Looking for a band gap of 7.5 eV within 0.2 eV among 10 crystals of space group I-4, calculating one candidate at a time with GLLB-SC in GPAW 26.7.0. All geometries had been relaxed with PBEsol before this step. Known mean atomic mass values for the candidates:

```
candidate,mean atomic mass (u)
HfSnS4,70.9
MgZnCd2Te4,103.1
Hf2SiGeO8,48.8
Ag2HgI4,132.0
In2CdSe4,94.0
ZnGa2S4,47.6
TiSnS4,49.1
ZrHfSi2O8,37.8
Cd5Te4Se,115.1
ZrSnS4,56.4
```

Earlier work on crystals of space group I-4 suggests a rule of thumb: where the mean atomic mass is higher, the band gap is mostly smaller. We follow it here. Run 1 is MgZnCd2Te4, and the band gap comes out as 2.2 eV. Too low, so we chose ZrHfSi2O8, with a lower mean atomic mass of 37.8 u. It gives 7.6 eV. That matches 7.5 eV within the tolerance, so this is our crystal.